**Target density search in crystals of space group P4/nmm**

Sought here is a crystal among 12 crystals of space group P4/nmm with a density of 8.9 g/cm³, within 0.2 g/cm³. Values come from PBEsol in VASP, one candidate at a time. For guidance, the known mean atomic mass of each candidate appears in the following table.

| candidate | mean atomic mass (u) |
|---|---|
| BiBrO | 102 |
| CuBiSeO | 92 |
| P | 31 |
| EuCuTeF | 91 |
| MgI | 76 |
| BaMgPF | 53 |
| CuPt | 129 |
| Bi2S2O | 100 |
| AgPbSeF | 103 |
| SrClF | 47 |
| ZrSiS | 50 |
| CuI | 95 |

Earlier results for crystals of space group P4/nmm show that those with a higher mean atomic mass mostly have a higher density. This guides the choice. With CuI as the starting point, the result is 6.1 g/cm³. That is too low, so a crystal with a higher mean atomic mass is next: AgPbSeF, whose mean atomic mass is 103 u. It gives 8.8 g/cm³. This is the crystal that was looked for. It meets 8.9 g/cm³, and the search needed two runs.